Finding the pressure that gives SrO (rock salt) the wanted lattice parameter a

The task here is to find the pressure at which SrO (rock salt) has a lattice parameter a of 4.9666 Å, allowing 0.0100 Å either way. The calculations use PBEsol in CP2K. I can only run the calculation at the following settings: 0, 4, 8, 12 and 16 GPa.

A run at 0 GPa comes first, and it yields 5.1430 Å.
My result is too high at this point. Since pressure usually shortens the lattice parameters, the next setting should be 4 GPa. It gives 5.0756 Å.
A linear estimate based on the last two runs gives about 10.5 GPa. Since 12 GPa is the nearest setting available, I run it and find 4.9700 Å.
That is close enough to the target of 4.9666 Å, and I stop after three runs.